The aim is to find, among 10 point defects in crystals that contain bromine, one whose defect formation energy comes to 1.624 eV, within 0.200 eV. I ran r2SCAN in VASP for one candidate at a time.

For reference, this table shows the maximum shift of a host atom of each candidate from earlier calculations.

| candidate | crystal structure | defect | max. shift of a host atom (Å) |
|---|---|---|---|
| BaBr2 | Pnma | Ba interstitial, cell of 25 atoms | 1.36 |
| Ca2BrN | R-3m | N vacancy, cell of 27 atoms | 0.15 |
| YBe2BrN2 | P-6m2 | Y vacancy, cell of 23 atoms | 0.32 |
| KBr | CsCl type | K vacancy, cell of 31 atoms | 0.22 |
| CaBr2 | – | Br vacancy, sheet, cell of 35 atoms | 0.11 |
| Na6BrClO2 | Fm-3m | Br-on-Cl antisite, cell of 40 atoms | 0.02 |
| Rb2TeBr6 | Fm-3m | Br vacancy, cell of 35 atoms | 0.29 |
| Cs2PtBr6 | Fm-3m | Br vacancy, cell of 35 atoms | 0.20 |
| LiBr | wurtzite | Br interstitial, cell of 37 atoms | 1.36 |
| Li6BrClO2 | P4/mmm | Cl-on-Br antisite, cell of 40 atoms | 0.03 |

Earlier results show that, among point defects in crystals that contain bromine, a larger maximum shift of a host atom mostly goes with a higher defect formation energy. This guided which candidate I tried next.

The search began with the Ba interstitial in BaBr2, which gave a defect formation energy of 10.933 eV. That is too high, so I moved to a crystal with a smaller maximum shift of a host atom: the Br-on-Cl antisite in Na6BrClO2, at 0.02 Å. It gave 0.204 eV. A linear estimate from the last two results points to a maximum shift of a host atom of about 0.20 Å. Among those left, the Br vacancy in Cs2PtBr6 with 0.20 Å comes closest, and its result was 1.501 eV. With this result within the tolerance, the search is over after three runs, and this is the crystal I was after.